# Finding a crystal with a given density of states at the Fermi level among crystals that contain tin

The task: find one of 8 crystals that contain tin whose density of states at the Fermi level is 0.49 states/eV per atom, within 0.01 states/eV per atom. We calculate candidates one by one with PBEsol in SIESTA 5.4.2. The table below shows the mean nearest-neighbour distance for each candidate, taken from earlier calculations.

| candidate | structure | mean nearest-neighbour distance (Å) |
|---|---|---|
| Sn9Pb | C2 | 3.04 |
| Au3Pd3Sn2 | Pm | 2.73 |
| PtSn | NiAs type | 2.74 |
| Pt3Sn | Cu3Au type | 2.84 |
| HgSnPb2 | Cm | 3.16 |
| MgSn3 | P6_3/mmc | 3.25 |
| Ag3Au3Sn2 | Pm | 2.90 |
| Cu3Au3Sn2 | Pm | 2.71 |

Earlier results for crystals that contain tin show that those with a larger mean nearest-neighbour distance mostly have a higher density of states at the Fermi level. We use this to guide the choice. The search begins with MgSn3, at a density of states at the Fermi level of 0.56 states/eV per atom. Too high. HgSnPb2 has a smaller mean nearest-neighbour distance, 3.16 Å. Its result is 0.49 states/eV per atom. This is the crystal we are looking for, so the search ends.